Among 16 crystals of four elements, a crystal is sought whose volume per atom is 13.086 Å³, to within 1.000 Å³. For this purpose the volume per atom is calculated candidate by candidate with PBEsol using VASP 6.6.1.

Values of the mean atomic mass, known beforehand for every candidate, are collected in the following table.

```
candidate	mean atomic mass (u)
Ba10P5Br4Cl (R-3m)	94
SrCaMn2O6 (P4/mmm)	33
CuAuICl (Pmm2)	106
TiCo2PbO6 (R3)	47
HfTiPb2O6 (P4/m)	74
Rb2Li2AsBr (R3m)	57
NaLiBi2Se4 (P4mm)	95
YSc2In3N6 (C2)	51
V2Ga2Fe3Co (R3m)	58
Ga2In2AsN3 (Fmm2)	61
ScGa2InO6 (P1)	40
YAl2Ga3N6 (P3m1)	36
Co2Sb2PS (Pm)	71
NaLiAg2Se2 (P4mm)	67
In3BiAsP (Imm2)	110
MgCdSeS (Cm)	62
```

For crystals of four elements, a higher mean atomic mass has mostly been found to go with a larger volume per atom in earlier results, and the choice of the next candidate is guided accordingly. A value of 35.968 Å³ results for Ba10P5Br4Cl, the first candidate. This result is too high, so a crystal with a lower mean atomic mass is taken next: SrCaMn2O6, with a mean atomic mass of 33 u. It gives 10.601 Å³. A straight line through the last two points meets the target at a mean atomic mass of about 39 u. The candidate nearest to this among those left is ScGa2InO6 (40 u), which gives 12.010 Å³. From a straight line through the two most recent results, a mean atomic mass of about 45 u is expected to meet the target. The next candidate is TiCo2PbO6, whose mean atomic mass of 47 u comes closest, and the result is 10.550 Å³. The result for TiCo2PbO6 moved away from the target, contrary to the rule of thumb, so the mean atomic mass evidently does not account for everything. The search is continued. Since the value falls short of the target, a candidate with a higher mean atomic mass is chosen, namely Rb2Li2AsBr (57 u). The calculation yields 36.592 Å³. A linear estimate from the last two results puts the target at a mean atomic mass of about 48 u. The closest remaining candidate is YSc2In3N6 (51 u), for which 12.433 Å³ is obtained. The target of 13.086 Å³ is met within the tolerance, and the search among the crystals ends here.